### On the share of Si replaced by Sn required for a given lattice parameter a of Si5GeN8 (Pm)

The question considered here is which share of Si replaced by Sn gives Si5GeN8 (Pm) a lattice parameter a of 8.3685 Å, to within 0.0600 Å. It is answered with MACE-MPA-0 calculations carried out in MACE. The set of settings at which calculations were possible is limited to 0, 20, 60, 80 and 100 %.

Calculated at 0 %, the value is 7.7142 Å. A value that is too low at an extreme setting leaves only one direction open. Accordingly, 60 % was examined next, and it gave 8.3893 Å. The result is therefore within the tolerance, and the search concludes.